To establish the shear strain between [010] and [100] at which the mean nearest-neighbour distance of AlGa2In3P6 (Pm) equaled 2.4013 Å to within 0.0006 Å, a series of PBEsol calculations was run in VASP. Only the settings 0, +2.25, +4.5 and +6.75 % were available for the calculations.

The starting point was 0 %, with a result of 2.4023 Å. With the first result too high at an end of the available range, all remaining candidates lay on a single side. +2.25 % was tried next and gave 2.3995 Å. No setting satisfied the tolerance. The target of 2.4013 Å fell between the results for 0 % and +2.25 %, which are neighbours among the available settings. 0 % gave the nearest value, 2.4023 Å. A straight-line interpolation between the two results reached the target at about +0.8 %.